Among 14 point defects in crystals that contain arsenic, one with a defect formation energy of 1.849 eV within 0.100 eV is sought. Candidates are calculated one after another using PET-OMAD-S+D3(BJ) in UPET 0.3.1.

Values of outward shift of the neighbours for the candidates, obtained in earlier calculations, are collected in the table below.

```
candidate     crystal structure                                                                                      defect  mean outward shift of neighbours (Å)
Sb2As2Te3Se3                R3m                                                  Te vacancy (site 2 of 3), cell of 29 atoms                                 -0.20
Ca3Ag3AsP2                P-62m                                                                Ag vacancy, cell of 26 atoms                                 -0.03
PtSbAs                    P2_13                                                         Pt-on-As antisite, cell of 48 atoms                                  0.04
AlAs                       Pa-3                                                                Al vacancy, cell of 31 atoms                                 -0.10
GaB3SbAs3                  Pmm2                                                   B vacancy (site 2 of 3), cell of 31 atoms                                 -0.12
Al6As3PN2                  P31m                                                         Al-on-As antisite, cell of 36 atoms                                  0.04
Ga2SbAs                   P-4m2                                                                As vacancy, cell of 31 atoms                                 -0.52
In2AsP                       Pm                                                  As vacancy (site 2 of 3), cell of 23 atoms                                 -0.26
AlGa2As3                 Cmc2_1                                                  Ga vacancy (site 1 of 2), cell of 23 atoms                                 -0.25
Ga2AsP                      R3m                                                          As-on-P antisite, cell of 28 atoms                                  0.07
AlIn5As6                     Cm                                           As-on-In antisite (site 1 of 5), cell of 36 atoms                                 -0.08
AlGa2AsP2                  P3m1                                                                As vacancy, cell of 23 atoms                                 -0.25
Ga4As3P                    Amm2  P-on-Ga antisite (next to 4 As), −1.5% biaxial strain in the (001) plane, cell of 48 atoms                                 -0.06
Al2In3As2P3                  Cm                                            P-on-In antisite (site 2 of 3), cell of 30 atoms                                 -0.24
```

The choice of candidates rests on a trend seen in earlier results for point defects in crystals that contain arsenic, where a larger outward shift of the neighbours mostly comes with a lower defect formation energy.

For the first candidate, the Te vacancy in Sb2As2Te3Se3, the calculation gives 1.265 eV. Since the result is too low, the As vacancy in In2AsP is chosen next for its smaller outward shift of the neighbours (-0.26 Å). Its calculation yields 2.215 eV. A linear estimate from the last two results puts the target near an outward shift of the neighbours of -0.24 Å. The nearest remaining candidate is the P-on-In antisite in Al2In3As2P3, at -0.24 Å, which yields 1.893 eV. This crystal thus meets the target of 1.849 eV within the tolerance and ends the search after three runs.